We are looking for a crystal with a minimum direct gap of 4.8 eV, within 0.1 eV, among 10 crystals of space group P4mm. The minimum direct gap of each candidate is calculated with PBE0 in VASP 6.6.1, one by one. These calculations start from structures that had already been relaxed with another method, PBEsol. Here is the known mean atomic mass for each candidate:

```json
[
  {"candidate": "NaPb2BiO6", "mean atomic mass (u)": 74.24},
  {"candidate": "Ba2ZrTiO6", "mean atomic mass (u)": 50.97},
  {"candidate": "Ca6As2Br3Cl3", "mean atomic mass (u)": 52.60},
  {"candidate": "YSc4InN6", "mean atomic mass (u)": 38.97},
  {"candidate": "YSc4AlN6", "mean atomic mass (u)": 31.65},
  {"candidate": "SrTiO3", "mean atomic mass (u)": 36.70},
  {"candidate": "TiGe2SnO6", "mean atomic mass (u)": 40.78},
  {"candidate": "YSc4GaN6", "mean atomic mass (u)": 35.21},
  {"candidate": "Ba2HfTiO6", "mean atomic mass (u)": 59.70},
  {"candidate": "ScAl2GaN4", "mean atomic mass (u)": 28.08}
]
```

For crystals of space group P4mm, earlier results show that mean atomic mass and minimum direct gap tend to rise together: a higher mean atomic mass mostly means a larger minimum direct gap. We use this to pick the next candidate.

The first candidate is SrTiO3, with a minimum direct gap of 4.4 eV. The result is below the target, so we turn to a crystal with a higher mean atomic mass, namely TiGe2SnO6 (40.78 u), which gives 4.4 eV. That falls short of the target, which points to a higher mean atomic mass. The choice is Ba2ZrTiO6, with a mean atomic mass of 50.97 u, and it comes out at 4.8 eV. That settles it: this crystal is the one we were after.